The aim is to identify the biaxial strain in the (001) plane for which TiAl3 (I4/mmm) exhibits a density of 3.59 g/cm³ within 0.01 g/cm³. The calculations employ MACE-MPA-0 as implemented in MACE. Runs could be performed exclusively at -3, -1.5, 0, +1.5 and +3 %, and no intermediate settings were considered.

The search starts at 0 % and returns 3.43 g/cm³. The value obtained so far is too low. Since stretching a crystal usually lowers its density, the next run used -3 %, which gave 3.59 g/cm³. The result agrees with the target of 3.59 g/cm³ within the tolerance, which concludes the search.